This search looks among 9 crystals of space group I4/mmm for a degree of spin polarisation near the Fermi level of 82.52 % within 3.00 %. Each candidate is calculated in turn with r2SCAN+rVV10 in VASP. As input, the calculations used structures previously relaxed with PBEsol. The mean atomic mass is already known for each candidate and is listed below.

```
candidate,mean atomic mass (u)
Fe4Ni,56.4
Co2Cu2Ru,69.2
Ba2CuTeO6,56.2
La2CoO4,57.2
Nd2CuO4,59.4
Fe4Co,56.5
GdRu2Si2,83.1
Co2Rh2Ru,85.0
GdC2,60.4
```

Guiding the choice is a rule from earlier results for crystals of space group I4/mmm: as mean atomic mass rises, degree of spin polarisation near the Fermi level mostly falls.

Starting with Co2Cu2Ru, the calculation gives 32.27 %. Too low. Next is Ba2CuTeO6, whose mean atomic mass of 56.2 u is lower, with a result of 99.99 %. Joining the last two results by a straight line gives a mean atomic mass of about 59.6 u. Nd2CuO4, with 59.4 u, is nearest among those left and yields 81.14 %. The search is complete after three runs, since this crystal meets the target.